We want to know the pressure for which the mean nearest-neighbour distance of Na (bcc) comes to 3.1087 Å within 0.0200 Å. Calculations with revTPSS, carried out in VASP, will tell us. The set of possible settings is fixed: runs can be made at 0, 2, 4, 6 and 8 GPa, but not at any other value.

As a starting point we take 6 GPa, and the result is 3.1851 Å. Our current result is too high, and we know that pressure usually brings the atoms closer together. This tells us which side of the range to search, and the next run, with 8 GPa, gives 3.1158 Å. This result is within the tolerance, which completes the search.